Selection of a crystal by density of states near the Fermi level from crystals of space group R-3m that contain ruthenium

Calculations with PBEsol in Quantum ESPRESSO are made for one candidate at a time, to find which of 11 crystals of space group R-3m that contain ruthenium has a density of states near the Fermi level of 1.114 states/eV per atom within 0.040 states/eV per atom. The mean atomic mass of each candidate is already known and is listed below.

```
candidate  mean atomic mass (u)
FeRu                       78.5
NiRuSi4                    45.4
Fe2NiRu                    67.9
NbRu                       97.0
CuRu                       82.3
RhRu3                     101.5
RuWN2                      78.2
MnRu3                      89.5
Ru5Si4Ge                   69.0
Al4CuRu                    45.4
FeRuSi4                    44.9
```

For crystals of space group R-3m that contain ruthenium, a higher mean atomic mass has mostly been found together with a higher density of states near the Fermi level. The next candidate is chosen on this basis.

1. As the first candidate, NbRu is calculated, and its density of states near the Fermi level comes out as 1.243 states/eV per atom.
2. The value lies above the target. The next candidate, MnRu3, has a lower mean atomic mass (89.5 u) and yields 1.809 states/eV per atom.
3. For MnRu3, the value departs from the target against expectation. Evidently more than the mean atomic mass matters, and further candidates are calculated. As the value is too high, Fe2NiRu is calculated next, its mean atomic mass being lower at 67.9 u. The result is 1.129 states/eV per atom.

This crystal matches the target of 1.114 states/eV per atom, and the search is stopped.